Setting the pressure to match a wanted lattice parameter a for Hf5CuSn3 (P6_3/mcm)

The question here is at which pressure the lattice parameter a of Hf5CuSn3 (P6_3/mcm) reaches 8.5999 Å, within 0.0080 Å. We answer it with SevenNet-l3i5 calculations in SevenNet 0.13.0. Only the following settings are available for runs: 0, 2, 4 and 8 GPa.

To begin, we calculate at 8 GPa. The result is 8.4353 Å. The result so far is too low. Since pressure usually shortens the lattice parameters, the next run moves to 4 GPa, which gives 8.5094 Å. Drawing a straight line through the last two points puts the target near -0.9 GPa. We run at 0 GPa, the closest setting we can use, and get 8.5979 Å. The result falls within the tolerance, which completes the search.